Among 12 crystals of four elements, the search looks for one with an effective electron mass of 0.39 mₑ, within 0.02 mₑ. Each candidate is calculated separately with PBE in SIESTA 5.4.2. Values of the band gap, known from earlier calculations, are available for every candidate:

| candidate | structure | band gap (eV) |
|---|---|---|
| Zn8Te5Se2S | Pm | 0.6 |
| CsKTeCl6 | F-43m | 2.5 |
| MgCd3SeS3 | Pm | 1.3 |
| HfGaN2F | P-6m2 | 1.5 |
| YScAl2O6 | P-3m1 | 3.8 |
| Ba2Hf2SO5 | I4/mmm | 2.1 |
| Y2ScAlO6 | P4/mmm | 2.4 |
| HfSiGe4N8 | R3m | 1.3 |
| Na2Bi2SO3 | Imm2 | 1.6 |
| Li2TiCu2S4 | Cm | 1.5 |
| La3Ti2N3O4 | I-4m2 | 1.0 |
| Na3TaNb2O9 | P-3m1 | 1.7 |

Earlier results for crystals of four elements show that those with a larger band gap mostly have a larger effective electron mass. The search uses this to choose the next candidate.

The search starts with CsKTeCl6, which gives 0.66 mₑ.

The result is too high, so the next candidate has a smaller band gap: Na3TaNb2O9, with 1.7 eV. It gives 0.40 mₑ.

This crystal is the one that was looked for, and the search ends after two runs.